The pressure is sought at which NiSi (Pnma) has a lattice parameter c of 5.4966 Å (tolerance 0.0080 Å). Runs are done with r2SCAN in GPAW 26.7.0. Runs can only be made at the following settings: 0, 3, 6 and 12 GPa.

At 0 GPa, the first calculation yields 5.5780 Å. The result so far is too high, and pressure usually shortens the lattice parameters. On that basis the search continues with 3 GPa, which returns 5.5327 Å.

A straight line through the two latest points meets the target near 5.4 GPa, so 6 GPa is chosen. Result: 5.4926 Å. This is within tolerance of the target, and the search ends.